For SnPbTeSe (P4/mmm), the question is which biaxial strain in the (001) plane yields a density of 6.6 g/cm³, within 0.1 g/cm³. The answer is sought through PBE calculations performed with GPAW 26.7.0. The admissible settings are limited to -3, -1.5, 0, +1.5 and +3 %.

Starting at -1.5 %, the value obtained is 7.2 g/cm³. At this stage the result is too high. It is known that stretching a crystal usually lowers its density. The search therefore moves to +1.5 %, where the value is 6.8 g/cm³. A straight line through the last two runs reaches the target at about +3.0 %. The nearest available setting, +3 %, gives 6.6 g/cm³. This lies within the tolerance, and the search ends here.

For reference, every run from the preceding account is given below in the sequence in which it was made.

```
strain (%)	density (g/cm³)
-1.5	7.2
1.5	6.8
3	6.6
```